### A wanted formation energy among crystals that contain phosphorus: work so far

The task is to find, among 13 crystals that contain phosphorus, a crystal whose formation energy is -0.2894 eV/atom to within 0.0600 eV/atom. Each candidate is calculated separately using VASP 6.6.1 with PBEsol. I start from earlier calculations, which give the volume per atom for every candidate:

```
candidate	structure	volume per atom (Å³)
Al2BAs2P	P3m1	19.011
Ca3BPO3	P6_3/mmc	16.143
Nb2AsP	P-6m2	16.324
Mg3P2	P-3m1	19.204
B4AsP3	P-43m	12.042
Cu2Ag4AsPSe8	C2	23.186
AlIn7Sb5P3	P3m1	30.280
In8As4P3N	R3m	25.312
Cu2P2O7	C2/m	11.071
HfMoP	P-62m	15.289
In3AsP2	P-3m1	21.104
MgBe3Ge4P8	C2	18.408
Al2SbP	P4/mmm	19.788
```

Earlier results for crystals that contain phosphorus indicate that the formation energy tends to be higher when the volume per atom is larger, so I chose candidates with this in mind. I started with Cu2P2O7. Its formation energy comes out as -1.6608 eV/atom. Since the result is too low, I moved to In3AsP2, whose volume per atom is larger at 21.104 Å³. The result is -0.0359 eV/atom. Drawing a straight line through the two latest results suggests a volume per atom of roughly 19.539 Å³. The closest remaining crystal is Al2SbP, at 19.788 Å³, which yields -0.0087 eV/atom. For Al2SbP the value moved the wrong way, contrary to what the rule of thumb suggests. So the volume per atom does not decide everything, and I carry on. Since the result is too high, I moved to MgBe3Ge4P8, whose volume per atom is smaller at 18.408 Å³. The result is -0.2407 eV/atom. This crystal meets the target of -0.2894 eV/atom, and I stopped the search here.